The aim is the thickness of a film with (001) faces that brings the surface energy of TiNiSi (Pnma) to 2.605 J/m², within 0.001 J/m². Calculations with PBE in VASP 6.6.1 answer this. The accessible settings are limited to 3.5, 7, 10.5 and 14.1 Å.

The calculation at 3.5 Å comes first and gives 2.292 J/m². The first run, at the limit of the available settings, gave too low a value. Only the settings on one side are left, and 7 Å is tried next: 2.565 J/m². Right direction, but not far enough. The next run, at 14.1 Å, gives 2.608 J/m². With the target between the values at 7 Å and 14.1 Å, the next run is at the intermediate setting 10.5 Å. It gives 2.605 J/m². This meets the target within tolerance, which ends the search.